To find the biaxial strain in the (0001) plane at which SiGe (wurtzite) had a density of 3.62 g/cm³, within 0.02 g/cm³, a series of r2SCAN calculations was run in VASP. Runs were possible at 0, +1.5, +3 and +4.5 % and at no intermediate or further settings.

The first value obtained, at 0 %, was 3.93 g/cm³. The result up to this point had been too high. As stretching a crystal usually lowers its density, +1.5 % lay on the side that should correct this, and it gave 3.83 g/cm³.

Drawing a straight line through the last two results placed the target near +4.6 %. The closest setting available was +4.5 %, and it gave 3.63 g/cm³. That value was close enough to 3.62 g/cm³, and no further runs were made. In total the search took three runs.